I searched 11 crystals that contain zinc for a band gap of 1.23 eV within 0.07 eV. The band gap of each candidate was computed individually with LDA in GPAW. All structures had first been relaxed using r2SCAN.

The search draws on the known mean atomic mass of each candidate, given in this table.

```
candidate             mean atomic mass (u)
MgZn3SeS3 (R3m)                      49.45
ZnCu2GeTe4 (I-4)                     96.94
ZnCuAgSnS4 (I-4)                     60.47
Mg2ZnCu3S6 (P2/m)                    41.42
Zn3CdSeS3 (R3m)                      60.46
LiZnP (half-Heusler)                 34.43
ZnCdTe2 (P3m1)                      108.25
ZnO2 (Pa-3)                          32.46
MgZnAg6 (P4/mmm)                     92.11
ZnCu2O4 (I4_1/a)                     36.64
ZnAu2SiS4 (I-42m)                    76.96
```

Earlier results for crystals that contain zinc show that those with a higher mean atomic mass mostly have a smaller band gap, and I used this to guide the choice. I began with ZnAu2SiS4, which gave 0.19 eV. As the result was below the target, the next candidate needed a lower mean atomic mass. Mg2ZnCu3S6, with 41.42 u, gave 0.00 eV. With Mg2ZnCu3S6, the value moved away from the target instead of toward it, so the mean atomic mass cannot be the only factor. To bring the value up, I chose ZnO2, whose mean atomic mass is lower at 32.46 u. Its result was 2.17 eV. A straight line through the last two results put the target at a mean atomic mass of about 36.34 u. Of the remaining candidates, ZnCu2O4 came nearest (36.64 u) and gave 0.54 eV. With the result too low, a lower mean atomic mass was called for, and LiZnP (34.43 u) came next, giving 1.26 eV. This crystal is the one that was sought, and the search ended after five runs.